# Screening crystals of four elements for a wanted value of electronic permittivity

Question: which of these 8 crystals of four elements reaches an electronic permittivity of 4.232, within 0.090? I answer it by calculating candidates one by one with LDA in VASP 6.6.1. All structures were first relaxed with PBEsol, and I used them as they were. From earlier calculations, the candidates have the following minimum direct gaps.

```
candidate	structure	minimum direct gap (eV)
ScGaIn2O6	R3	2.575
MgSc2HfO6	R3	4.532
Lu2MgHfO6	R3	4.466
Li2TaNbO6	Amm2	3.387
AlIn2B3N6	P31m	2.021
ScGaInN3	P3m1	1.803
LaYSc2O6	I-42m	3.216
ZrTiPb2O6	Pmm2	2.238
```

I choose using a trend from earlier results for crystals of four elements: where the minimum direct gap is larger, the electronic permittivity is mostly lower.

1. My first choice is ScGaInN3, which gives 9.441.
2. Too high. I move to a larger minimum direct gap and choose Lu2MgHfO6 (4.466 eV), which gives 4.201.

This is the crystal I was looking for, found after two runs.